Which number of layers gives SnSe2 (CdI2 type) the ionisation energy we want?

The goal is to find the number of layers that brings the ionisation energy of SnSe2 (CdI2 type) to 6.299 eV, with a tolerance of 0.005 eV. Each run is an r2SCAN+rVV10 calculation in VASP. For the geometry, we used structures that had already been relaxed with PBE+D3(BJ). Keep in mind that runs exist for 1, 2, 3 and 4 layers only.

The first run, at 2 layers, gives 6.273 eV.

That is too low. One run does not show which way to go, so the second run is at 4 layers. It gives 6.192 eV.

Going this way made things worse. On the other side, at 1 layer, the result is 6.300 eV.

The result is within the tolerance, and the search is finished after three runs.

The table below lists all the runs described above, in the order in which they were made.

```
layers,ionisation energy (eV)
2,6.273
4,6.192
1,6.300
```